Task: find the biaxial strain in the (001) plane at which RbCl (rock salt) has a minimum direct gap of 5.45 eV ± 0.02 eV, using r2SCAN in GPAW. All crystal structures had been relaxed with PBEsol before these calculations. Only -3, -1.5, 0, +1.5 and +3 % are available as settings for the runs.

A first calculation at 0 % yields 5.66 eV.

The value exceeds the target. To find the direction, a second run is made at +3 %. It gives 5.46 eV.

That meets the target 5.45 eV within the tolerance. Search complete after two runs.